# Screening crystals of space group Immm for a target density

The question here is which of 12 crystals of space group Immm has a density of 6.17 g/cm³, within 0.20 g/cm³. The density is calculated for one candidate at a time with SevenNet-l3i5 in SevenNet.

Already known for every candidate, the mean atomic mass is given in the following table.

```
candidate  mean atomic mass (u)
CrB4                      19.05
ScSbTe3                  109.90
Ge3SnO8                   38.72
Sb2Te3                   125.26
Mg3ZnF8                   24.19
Sc4InN5                   36.47
Li2Cu2NCl                 31.74
ZrTi2V2N5                 35.89
Ti2WN3                    53.60
Zr2VN3                    45.90
Mg5Zn2S7                  34.05
TaNbB4                    52.85
```

Earlier results for crystals of space group Immm indicate that a higher mean atomic mass mostly goes with a higher density, and the workflow uses this to choose among the candidates.

The first candidate is Mg3ZnF8, whose density comes out as 3.48 g/cm³. The result falls short of the target, so the search moves to Ti2WN3, whose mean atomic mass of 53.60 u is higher. It gives 9.04 g/cm³. A linear estimate based on the last two results points to a mean atomic mass of about 38.42 u, so Ge3SnO8, whose mean atomic mass of 38.72 u is nearest among those left, is calculated next. It gives 6.14 g/cm³. This crystal is therefore the one the search was looking for, and the search ends after three runs.